**Search for a prescribed effective electron mass among crystals of space group P6_3/mmc**

Using FLEUR with WC, we screen 8 crystals of space group P6_3/mmc one by one for an effective electron mass of 0.116 mₑ within 0.010 mₑ. Structures were relaxed beforehand with PBEsol.

Each candidate's minimum direct gap, taken from earlier calculations, is listed in the table.

| candidate | minimum direct gap (eV) |
|---|---|
| KNbO2 | 1.5 |
| K3Sb | 0.5 |
| CsInO2 | 2.1 |
| NaLiS2 | 0.9 |
| Li3Sb | 1.8 |
| AlInS3 | 1.2 |
| PbTe | 1.0 |
| Na3Sb | 0.4 |

Earlier results for crystals of space group P6_3/mmc show that a larger minimum direct gap mostly goes with a larger effective electron mass, which guides the choice.

We start with PbTe, whose effective electron mass comes out as 0.151 mₑ.

The value is too high. NaLiS2, with a smaller minimum direct gap (0.9 eV), gives 0.375 mₑ.

NaLiS2 departs from the expected trend, moving away from the target. Factors beyond the minimum direct gap matter, and the search continues. To lower the result, the next candidate has a smaller minimum direct gap: Na3Sb at 0.4 eV, yielding 0.067 mₑ.

The linear estimate is a minimum direct gap of about 0.5 eV. K3Sb, whose minimum direct gap is 0.5 eV, comes nearest and gives 0.115 mₑ.

The search stops here: this is the crystal sought.